## Selection of a crystal with a required minimum direct gap from crystals that contain oxygen

Which of 14 crystals that contain oxygen has a minimum direct gap of 7.72 eV, to within 0.10 eV? Candidates are calculated one after another with mBJ in VASP 6.6.1. The structural parameters on which these values rest were obtained in an earlier relaxation with PBE.

The mean atomic mass of each candidate is already known and is listed below.

| candidate | mean atomic mass (u) |
|---|---|
| ScBO3 (R-3c) | 20.8 |
| CaTiO3 (R-3) | 27.2 |
| Na2Bi2SeO3 (Imm2) | 73.9 |
| GaBO3 (R-3c) | 25.7 |
| SiGeO4 (C222_1) | 27.5 |
| AlAsO4 (P3_121) | 27.7 |
| YTaPb2O6 (P4/mmm) | 78.0 |
| ZrSiO4 (P-42_1m) | 30.6 |
| LuTaO4 (P-4m2) | 70.0 |
| SrZrO3 (cubic perovskite) | 45.4 |
| ScNbO4 (P-4m2) | 33.6 |
| CO2 (P6_222) | 14.7 |
| ScBiO3 (R3c) | 60.4 |
| TaO2F (P4_2/mmc) | 58.0 |

In earlier results for crystals that contain oxygen, those with a higher mean atomic mass have, for the most part, a smaller minimum direct gap. The selection of candidates takes this into account.

ZrSiO4 is taken as the starting candidate, and its minimum direct gap is found to be 4.10 eV.

With the value too low, ScBO3 is chosen next for its lower mean atomic mass of 20.8 u. The calculation returns 5.44 eV.

Too low. The search turns to CO2, whose mean atomic mass of 14.7 u is lower, and finds 7.65 eV.

With this result inside the tolerance, the crystal sought has been found after three runs.